The aim is to identify, among 11 crystals of space group C2/m, a crystal with a formation energy within 0.10 eV/atom of −3.39 eV/atom. The formation energy is obtained with SevenNet-0+D3(BJ) in SevenNet 0.13.0 for a single candidate at a time.

The table below gives, for each candidate, the mean nearest-neighbour distance obtained in earlier calculations.

| candidate | mean nearest-neighbour distance (Å) |
|---|---|
| ScInCu2O4 | 1.919 |
| Cd2HgF6 | 2.357 |
| ZrHfO4 | 2.010 |
| Hf2SnS6 | 2.545 |
| BaHf2O5 | 2.092 |
| Sr2ZrSnO6 | 2.165 |
| GeSn2Se6 | 2.640 |
| Sr2MgTeO6 | 2.073 |
| HfSnPb2O6 | 2.180 |
| RbAuBr3 | 2.682 |
| ScAl5N6 | 1.994 |

The choice follows a trend seen in earlier results for crystals of space group C2/m, in which a larger mean nearest-neighbour distance mostly goes with a higher formation energy.

Starting with Sr2ZrSnO6, one obtains a formation energy of −2.89 eV/atom. A smaller mean nearest-neighbour distance is called for, as the last value was too high. For ZrHfO4, with a mean nearest-neighbour distance of 2.010 Å, the calculation gives −3.46 eV/atom. The search thus ends with this crystal, whose value matches the target of −3.39 eV/atom within the tolerance.